## Selection from crystals of space group Cm by formation energy

The question was which of 12 crystals of space group Cm has a formation energy of −0.529 eV/atom, within 0.020 eV/atom. The formation energy was calculated with PBEsol in VASP, for one candidate at a time. The mean nearest-neighbour distance of each candidate is known from earlier calculations and is listed below.

| candidate | mean nearest-neighbour distance (Å) |
|---|---|
| In3Au2PdSn6 | 2.8013 |
| Au3Sn2Sb2 | 2.8397 |
| Tl5BiSb4 | 2.8893 |
| Si21GeSn2 | 2.3676 |
| Zn3CdTe4 | 2.6452 |
| CoNi2RuSi8 | 2.3153 |
| Cd6TeSe5 | 2.6488 |
| AlGa2Cd3As3Se3 | 2.4900 |
| ZnCd3HgTe5 | 2.7398 |
| In6Sb2As2PN | 2.4914 |
| Tl2CdSnSb4 | 2.8200 |
| HfTiN2 | 2.1445 |

For crystals of space group Cm, a larger mean nearest-neighbour distance has been found in earlier results to go mostly with a higher formation energy. The choice was guided by this.

A value of −1.944 eV/atom was obtained for HfTiN2, the first candidate. Too low, so the search moved to a larger mean nearest-neighbour distance, choosing ZnCd3HgTe5 at 2.7398 Å. It gave −0.329 eV/atom. The last two results, joined by a straight line, reach the target at a mean nearest-neighbour distance of about 2.6661 Å. The candidate nearest to this, Cd6TeSe5 (2.6488 Å), gave −0.521 eV/atom. The target of −0.529 eV/atom is met within the tolerance, so this crystal is the one that was sought.